Which of 11 crystals of space group P6_3/mmc has a maximum zone-centre phonon frequency without LO shift of 513 cm⁻¹, to within 20 cm⁻¹? Calculations with r2SCAN in the unnamed code, one candidate at a time, answer this. Earlier calculations provide the bulk modulus for every candidate, shown here.

| candidate | bulk modulus (GPa) |
|---|---|
| GaCuO2 | 174.8 |
| Si | 96.9 |
| YN | 137.4 |
| TaPbS2 | 78.5 |
| Ti2InB | 110.8 |
| Zr2RuB | 152.8 |
| LiAuGe | 73.9 |
| Zr2HfC | 128.0 |
| MnNiSn | 108.2 |
| Sc2Ge | 85.8 |
| AlCuO2 | 188.4 |

Among crystals of space group P6_3/mmc, a higher bulk modulus has mostly gone with a higher maximum zone-centre phonon frequency without LO shift in earlier results. We use this to choose the next candidate. The first candidate is Ti2InB, and its maximum zone-centre phonon frequency without LO shift comes out as 602 cm⁻¹. This is above the target, so we move to a crystal with a lower bulk modulus, namely Si (96.9 GPa), which gives 514 cm⁻¹. This is the crystal in question, found after two runs.